This entry records a search among 9 crystals that contain nitrogen for one with a band gap of 0.90 eV, within 0.10 eV. Candidates are calculated one after another with HSE06, using VASP. The geometries come from an earlier relaxation with PBEsol. The mean atomic mass of each candidate is already known and is listed below.

```
candidate            mean atomic mass (u)
Sc2InN3 (Immm)                      41.13
HgN2 (C2/m)                         76.20
Si2GeN4 (Imma)                      26.40
ScInN2 (Pmmn)                       46.95
GaN (rock salt)                     41.87
YScAlN3 (Amm2)                      33.81
Sr2TiBr2N2 (I4/mmm)                 58.70
Ta4WCN4 (P3m1)                      97.57
MoN (rock salt)                     54.98
```

The choice is guided by earlier results for crystals that contain nitrogen: in these, the band gap is mostly smaller where the mean atomic mass is higher.

First, Si2GeN4 is calculated: 3.22 eV.

As the result is too high, the search moves to a higher mean atomic mass, choosing HgN2 (76.20 u). This gives 0.93 eV.

This is the crystal that matches 0.90 eV, so the search finishes here.